## Determination of the biaxial strain in the (100) plane that gives NiCuAg4Sn2 (Pm) a prescribed mean nearest-neighbour distance

This entry determines the biaxial strain in the (100) plane at which NiCuAg4Sn2 (Pm) attains a mean nearest-neighbour distance of 2.7601 Å, within a tolerance of 0.0006 Å. The calculations use PBE and were run in VASP 6.6.1. It should be understood that results can be obtained solely at 0, +0.8, +1.6 and +2.4 %.

A first calculation at 0 % yields 2.7540 Å. The value obtained so far is too low. Since stretching a crystal usually moves its atoms apart, the next run is made at +1.6 %, which gives 2.7657 Å. A linear estimate from the last two results places the target near +0.83 %. The run is therefore made at +0.8 %, the closest setting available, and yields 2.7603 Å. This result agrees with the target of 2.7601 Å within the tolerance, and the search ends after three runs.